At which strain along [100] under uniaxial stress does SnPb3Se2S2 (Pmmm) have a volume per atom of 28.015 Å³? A deviation of up to 0.020 Å³ is accepted. The search uses PBE calculations run in the unnamed plane-wave code. The set of accessible settings is limited to -3, -2, -1 and 0 %.

The first run is made at 0 %. It gives 28.129 Å³.
The current value is too high. It is known that stretching a crystal usually gives it more volume. The next setting is chosen on that basis. The run uses -2 %. It gives 27.903 Å³.
Drawing a straight line through the last two runs puts the target at about -1.0 %. The run is made at -1 %, as close as possible. It gives 28.017 Å³.
This matches the target of 28.015 Å³ closely enough. The search ends.

Every run described above appears in the next table. The order matches the order of the calculations.

```
strain (%)  volume per atom (Å³)
0                         28.129
-2                        27.903
-1                        28.017
```